### The formation energy of CdSe2 (Pa-3) as a function of share of Cd replaced by Zn

The question here: at what share of Cd replaced by Zn does the formation energy of CdSe2 (Pa-3) reach -0.308 eV/atom, within 0.002 eV/atom? We answer it with LDA calculations in CP2K 2026.2. Calculations can be done at 0, 25, 50, 75 and 100 % and at no other settings.

Starting at 25 %, we obtain -0.318 eV/atom. This lies below the target. To see which way the value moves, we run at 50 % as well and get -0.324 eV/atom. The value moved away from the target, so the next run is at 0 %, in the opposite direction, giving -0.309 eV/atom. That meets the target, so we stop after three runs.